Which of 10 crystals of three elements has a minimum direct gap of 0.764 eV, within 0.100 eV? We calculate the minimum direct gap of one candidate at a time with LDA in Elk 10.4.9. Before these calculations, rev-vdW-DF2 relaxes the crystal structures.

The mean atomic mass of every candidate is already known, as the table below lists.

```
candidate	mean atomic mass (u)
GeSnSe2 (Pmn2_1)	87.32
MgIn2H8 (P-3m1)	23.82
ZrSeS (P-3m1)	67.42
Y2Ge2Te5 (P-3m1)	106.79
CdSnCl4 (C2/m)	62.15
ZnSnS2 (R-3m)	62.05
SnSeS (P-3m1)	76.58
Pb2SeS (P4/nmm)	131.36
SrSnF4 (P4/nmm)	47.05
Sc4GeTe7 (P-3m1)	95.47
```

Earlier data on crystals of three elements suggest that the mean atomic mass and the minimum direct gap move apart: a higher mean atomic mass mostly comes with a smaller minimum direct gap. The choice of candidates follows this. First up is MgIn2H8, yielding 3.167 eV. Too high. We turn to SnSeS, whose mean atomic mass is higher at 76.58 u, and obtain 0.895 eV. Drawing a straight line through the latest two points, we expect the target at a mean atomic mass of about 79.62 u. GeSnSe2, with 87.32 u, is the nearest choice and returns 0.769 eV. That matches the target of 0.764 eV, and the search ends after three runs.